## Looking through crystals of space group Immm for the right net spin moment per atom outside the frozen 4f shells

Here is the search for a net spin moment per atom outside the frozen 4f shells of 1.45 μB, within 0.06 μB, among 12 crystals of space group Immm. Each candidate was calculated in turn with PBE in VASP 6.6.1. For each candidate, the volume per atom is known from previous calculations:

| candidate | volume per atom (Å³) |
|---|---|
| Nd6MgMnCo | 28.6 |
| Pr3Co4Si4 | 17.3 |
| Tm3FeCo2Si6 | 15.4 |
| La2SmCo11 | 16.2 |
| SmFe10Re2 | 13.3 |
| Ho3Fe4Ge4 | 17.1 |
| Tm3Mn4Si4 | 16.5 |
| Tm6Ni2Sb | 24.4 |
| Dy3Cd9Ni2 | 21.9 |
| Tm3Mn4Ge4 | 17.6 |
| SmFe10Mo2 | 13.4 |
| Tb3Fe2Pd2Pb4 | 23.0 |

Earlier results for crystals of space group Immm show that those with a larger volume per atom mostly have a smaller net spin moment per atom outside the frozen 4f shells, so I used that to guide the choice.

Tm3Mn4Si4 came first and gave 0.82 μB. Too low, so I picked SmFe10Re2, whose volume per atom of 13.3 Å³ is smaller. Its result was 1.48 μB. That puts it within the tolerance, so I stopped the search with this crystal.